This entry searches 8 crystals of space group P-3m1 that contain iodine for a volume per atom of 27.7 Å³ within 0.7 Å³. Each candidate is calculated in turn with PBEsol in VASP.

Known values of mean atomic mass for all candidates:

```
candidate   mean atomic mass (u)
SrTiI2                        97
Y3Si2I                        75
RbAgI2                       112
K2AgI3                        94
SrZrI2                       108
Sc3C2I                        48
Cs3SnPb2I9                   138
CsRb2I3                      114
```

Among crystals of space group P-3m1 that contain iodine, a higher mean atomic mass has mostly gone with a larger volume per atom in earlier results. The choice of the next candidate relies on this, within crystals of space group P-3m1 that contain iodine only. Starting with CsRb2I3, the calculated volume per atom is 43.0 Å³. This is too high, so a crystal with a lower mean atomic mass is next: Y3Si2I, with 75 u. It gives 26.2 Å³. Too low: the search moves to a higher mean atomic mass, choosing SrTiI2 (97 u). The result is 27.5 Å³. This crystal is the one sought, and the search ends after three runs.